## Among crystals that contain carbon, a crystal with the right shear modulus

One of 9 crystals that contain carbon is wanted with a shear modulus of 43.4 GPa, within 6.0 GPa. Candidates are calculated one at a time with PBE, using the unnamed code. The table below gathers the volume per atom of each candidate, taken from earlier calculations.

```
candidate,volume per atom (Å³)
CoCO3 (R-3c),9.55
SnC7 (P-43m),8.15
SiC (rock salt),8.33
Ti2CN (P4/mmm),9.85
SnC (R-3m),17.07
HfSiC2 (P3m1),13.26
Ti6CN5 (Cmmm),9.67
Ta6CN5 (Amm2),11.63
Ta6C2N (P312),13.77
```

Among crystals that contain carbon, the volume per atom and the shear modulus tend to move in opposite directions in earlier results, so a larger volume per atom points to a lower shear modulus. This helps decide where to look. The first candidate is CoCO3, and its shear modulus comes out at 50.4 GPa. That is too high, so the next candidate should have a larger volume per atom: Ti6CN5, with 9.67 Å³. It gives 195.9 GPa. The result for Ti6CN5 moved away from the target, against the rule of thumb, so the volume per atom is evidently not all that counts. The search goes on. Being too high, the result points towards a larger volume per atom, so SnC is tried next. Its volume per atom is 17.07 Å³, and it yields 39.3 GPa. This result is close enough to the target of 43.4 GPa, which makes this crystal the one sought.